The question here is at which pressure the volume per atom of Bi4AsBrO4 (C2/m) reaches 19.262 Å³, within 0.030 Å³. We answer it with PBEsol calculations in CP2K. Keep in mind that runs are possible only at 0, 0.5, 1 and 2 GPa, and at no other setting.

Starting at 2 GPa, we get 19.017 Å³. The value so far is too low. We know that pressure lowers the volume per atom, so the next setting should be on the side this points to. That is 0.5 GPa, and it gives 19.415 Å³. The linear estimate from the last two runs is about 1.08 GPa. We take 1 GPa, the nearest setting we have, which gives 19.270 Å³. Close enough, so no further runs are needed.